Among 16 crystals that contain lanthanum, one with a density of 4.450 g/cm³ (tolerance 0.200 g/cm³) is sought. Each candidate is calculated separately, PET-OMat-S in UPET 0.3.1.

Candidates with their known mean atomic mass:

| candidate | structure | mean atomic mass (u) |
|---|---|---|
| La2Co2I | P-6m2 | 104.52 |
| La2AlRu3 | R-3m | 101.34 |
| La3Co2 | R-3 | 106.92 |
| LaYRh2As2 | Imm2 | 97.25 |
| CsLaTi2S6 | P-6m2 | 55.99 |
| LaLuO3 | P3m1 | 72.38 |
| La2CoNi | R3m | 98.86 |
| LaMnO3 | cubic perovskite | 48.37 |
| Na2LaBiSb | P4/nmm | 103.13 |
| LaTaPb2O6 | Pmm2 | 83.03 |
| Li2La2GaSi2 | Cmc2_1 | 59.66 |
| Sr2LaFeO6 | R-3 | 46.60 |
| LaMnSbO | P4/nmm | 82.90 |
| La2ScAlO6 | P4/mmm | 44.58 |
| LaPd2Ge2 | I4/mmm | 99.40 |
| La3TiO6 | P-62m | 56.06 |

The choice of candidates follows a trend seen earlier for crystals that contain lanthanum. Those with a higher mean atomic mass mostly have a higher density. Starting with La2Co2I: 6.763 g/cm³. Too high, so a crystal with a lower mean atomic mass is next: Li2La2GaSi2 (mean atomic mass 59.66 u). It gives 4.560 g/cm³. The result is close enough to 4.450 g/cm³, and the search ends with this crystal.